Finding the biaxial strain in the (001) plane that gives a target band gap for Si2SnC3 (I-4m2)

The aim is the biaxial strain in the (001) plane at which Si2SnC3 (I-4m2) has a band gap of 0.80 eV (tolerance 0.02 eV). Runs were done with PBEsol in Quantum ESPRESSO 7.5. There are no runs outside -2.4, -1.2, 0, +1.2 and +2.4 %, so intermediate settings cannot be checked.

Starting at 0 % gives 1.04 eV. Too high. With a single point the direction is unknown, so a second run at −2.4 %: 0.81 eV. That is within the tolerance of the target, so the search stops here after two runs.